We look for a crystal with a volume per atom of 17.0 Å³, give or take 0.3 Å³, among 10 crystals of space group Im-3m that contain boron. The calculations use PBE in the unnamed code and are done for one candidate at a time. To guide the search, we use the mean atomic mass of each candidate, which is already available:

```
candidate  mean atomic mass (u)
Pd4B                      87.30
Mg3TiB4                   20.50
Nb3B                      72.38
B3C                       11.11
CaB3F4                    18.56
Zr4B                      75.14
Ru4B                      83.02
SiB4                      14.27
HfB3                      52.73
CaB12                     13.06
```

For crystals of space group Im-3m that contain boron, earlier results suggest that the volume per atom tends to be larger when the mean atomic mass is higher. We let this guide the search.

For the first candidate, SiB4, we obtain a volume per atom of 9.4 Å³.

Too low. We therefore choose Nb3B, whose mean atomic mass is higher (72.38 u), and find 16.9 Å³.

This crystal meets the requirement, and we stop here after two runs.